The task is to find the biaxial strain in the (10-10) plane that gives ZnTe (wurtzite) a strain normal to the plane of −0.92 %. The result may differ from the target by 0.20 %. Each run uses PBEsol in VASP. Runs can be carried out at -2.4, -1.2, +1.2 and +2.4 % and at no other settings.

A first calculation at +2.4 % yields −1.74 %. The current value is too low. From physics, a crystal that is stretched in a plane usually gets thinner across it. The search therefore moves to +1.2 %. This run gives −0.89 %. That meets the target of −0.92 %. No further runs are needed.